At which strain along [0001] under uniaxial stress does the volume per atom of In5Sb4As (R3m) reach 33.906 Å³, within 0.050 Å³? We answer this with PBEsol calculations in VASP 6.6.1. The accessible settings are restricted to -3, -1.5, 0, +1.5 and +3 %.

The run at 0 % returns 33.355 Å³.

The current value is too low, and stretching a crystal usually gives it more volume. The search therefore moves to +3 %, with 33.898 Å³. The result lies within tolerance, so the search stops after two runs.